Which biaxial strain in the (001) plane gives PdPtIr2Si4 (Pm) the wanted volume per atom

For PdPtIr2Si4 (Pm), we vary the biaxial strain in the (001) plane and calculate the volume per atom with PET-MAD-S 1.6 in UPET until it meets 14.46 Å³, within 0.03 Å³. The available runs cover -1.6, -0.8, 0, +0.8 and +1.6 % and no other settings.

The search begins at 0 %, with a result of 14.60 Å³.

The current result is too high, and stretching a crystal usually gives it more volume. The next run therefore uses -0.8 % and yields 14.46 Å³.

With the result inside the tolerance around the target of 14.46 Å³, the search finishes after two runs.